Finding the pressure at which ZrAg2WS4 (P3m1) reaches a target lattice parameter c

To find the pressure that brings the lattice parameter c of ZrAg2WS4 (P3m1) to 15.355 Å (tolerance 0.005 Å), we ran a series of PBE+D3(BJ) calculations in VASP. Within this study, runs can be made at 0, 0.5, 1 and 1.5 GPa and at no other setting.

Starting from 1 GPa, we obtain 15.387 Å. At this stage the result was too high. It is known that pressure usually shortens the lattice parameters, so 1.5 GPa was chosen next, giving 15.355 Å. The result agrees with the target of 15.355 Å within the tolerance, so the search stopped here.